Finding the strain along [010] under uniaxial stress at which ZnSn5O6 (Pmm2) reaches a given band gap

Using GPAW 26.7.0 and GLLB-SC, we sought the strain along [010] under uniaxial stress at which the band gap of ZnSn5O6 (Pmm2) comes to 0.47 eV, with a tolerance of 0.01 eV. All crystal structures had been relaxed with r2SCAN+D3(BJ) before these calculations. Runs are available only at -2, -1, 0, +1 and +2 %.

First result: 0.58 eV, at 0 %. This exceeds the target, but a single run cannot show the direction. At +2 %, the second run yields 0.73 eV. A straight line through the last two runs reaches the target near -1.5 %. The nearest available setting, -1 %, gives 0.52 eV. A linear estimate from the last two runs puts the target at about -1.7 %, so we run the closest setting, -2 %, and get 0.47 eV. After four runs, -2 % gives 0.47 eV, which meets the target.